Searching crystals of space group Cm that contain sulfur for a chosen longitudinal speed of sound

We have 9 crystals of space group Cm that contain sulfur and want one with a longitudinal speed of sound of 2.837 km/s, within 0.050 km/s. The longitudinal speed of sound is calculated for one candidate at a time, with r2SCAN using VASP 6.6.1.

For each candidate we already know the mean atomic mass, as the following table shows.

```
candidate    mean atomic mass (u)
Mg4Te3S                        64
GaAgHg2Se3S                   106
Ga4Te2SeS3                     71
Cu2HgSiTe3S                    96
Ga4Te2Se3S                     80
GaAgHg2SeS3                    94
Ag2HgSiTe3S                   107
Mg2TeS                         52
Mg4TeS3                        40
```

Among crystals of space group Cm that contain sulfur, earlier results show a general pattern: where the mean atomic mass is higher, the longitudinal speed of sound is mostly lower. This helps guide the search.

The first candidate is Ga4Te2SeS3, with a longitudinal speed of sound of 3.622 km/s.

This is above the target. A higher mean atomic mass should help. Cu2HgSiTe3S has a mean atomic mass of 96 u, and its result is 3.717 km/s.

The rule of thumb does not hold for Cu2HgSiTe3S, whose result lies further from the target. Clearly more than the mean atomic mass counts here, and we continue. Being too high, the last result points to a higher mean atomic mass. Ag2HgSiTe3S, with 107 u, is calculated next and gives 2.811 km/s.

This crystal therefore meets the target, and the search stops after three runs.